### A screen of crystals that contain rubidium for a target linear thermal expansion coefficient at 300 K

Our target is a linear thermal expansion coefficient at 300 K of 18.9 ×10⁻⁶/K, within 1.0 ×10⁻⁶/K, among 14 crystals that contain rubidium. Candidates are calculated one at a time with PET-OMAD-S in UPET. The shear modulus of each candidate is known from earlier calculations and is listed below.

| candidate | shear modulus (GPa) |
|---|---|
| Rb2HgSnTe4 (I-42m) | 9 |
| Rb3KF4 (Pm-3m) | 15 |
| RbLiSe (P4/nmm) | 14 |
| CsRbPdC2 (P3m1) | 14 |
| RbAuTe (P6_3/mmc) | 16 |
| Cs2RbI3 (P-3m1) | 8 |
| RbLuS2 (R-3m) | 23 |
| CsRbF2 (P4/mmm) | 13 |
| RbYS2 (R-3m) | 27 |
| Rb3KCl4 (Pm-3m) | 9 |
| RbBr (rock salt) | 7 |
| RbScS2 (R-3m) | 32 |
| Rb6Te2Se (Immm) | 7 |
| RbLiS (P4/nmm) | 18 |

For crystals that contain rubidium, earlier results indicate that the linear thermal expansion coefficient at 300 K is mostly smaller where the shear modulus is higher. We rely on this when choosing candidates.

We begin with CsRbF2, whose linear thermal expansion coefficient at 300 K comes out at 41.2 ×10⁻⁶/K.

The value lies above the target, so we move to RbScS2, whose higher shear modulus of 32 GPa should help. It gives 16.6 ×10⁻⁶/K.

The last two results, joined by a straight line, suggest a shear modulus of about 30 GPa. Among the remaining crystals, RbYS2 with 27 GPa is closest. Its result is 17.0 ×10⁻⁶/K.

To bring the result up, we pick a crystal with a lower shear modulus, namely RbLuS2 (23 GPa), and obtain 19.5 ×10⁻⁶/K.

That result lies within the tolerance, which makes this crystal the one sought. The search took four runs in total.